### Finding the pressure that gives NbFeSb (half-Heusler) its wanted volume per atom

Calculations with LDA in ABINIT tell us at which pressure the volume per atom of NbFeSb (half-Heusler) equals 15.8 Å³ within 0.1 Å³. Only the settings 0, 3, 6 and 12 GPa are available for a run, and the search stays within them.

A first run at 0 GPa returns 16.7 Å³.

So far the value is too high. We know that pressure lowers the volume per atom. This points to 6 GPa as the next setting, and it yields 16.2 Å³.

From a straight line through the last two points, the target lies at about 10.8 GPa. The nearest setting, 12 GPa, gives 15.8 Å³.

The result falls within the tolerance, which completes the search.